Among 11 crystals that contain zirconium, one with a density of states near the Fermi level of 0.341 states/eV per atom to within 0.020 states/eV per atom is sought. Candidates are calculated one after another, using PW91 in Quantum ESPRESSO. Before these calculations, all structures were relaxed with PBE. The candidates and their known mean atomic mass are listed below.

| candidate | structure | mean atomic mass (u) |
|---|---|---|
| ZrIr3 | Cu3Au type | 167 |
| Zr2HfN3 | I4/mmm | 67 |
| ZrInCuBi | P4/nmm | 120 |
| ZrPd5 | F-43m | 104 |
| Zr2CN | R-3m | 52 |
| Zr3NbC4 | R-3m | 52 |
| ZrCu6W | Pmm2 | 82 |
| ZrHfNb2WN5 | Imm2 | 71 |
| ZrHfTaNb2N5 | Imm2 | 71 |
| Zr2Hf2NbN5 | I4/mmm | 70 |
| ZrCu6Mo | Pmm2 | 71 |

Earlier results show that for crystals that contain zirconium the density of states near the Fermi level is mostly higher when the mean atomic mass is higher. The choice of candidates follows this trend.

ZrIr3 is calculated first. Its density of states near the Fermi level is 0.716 states/eV per atom. The result is too high. The next candidate therefore has a lower mean atomic mass: ZrHfNb2WN5, at 71 u, which gives 0.351 states/eV per atom. This lies within the tolerance, which identifies this crystal as the one sought.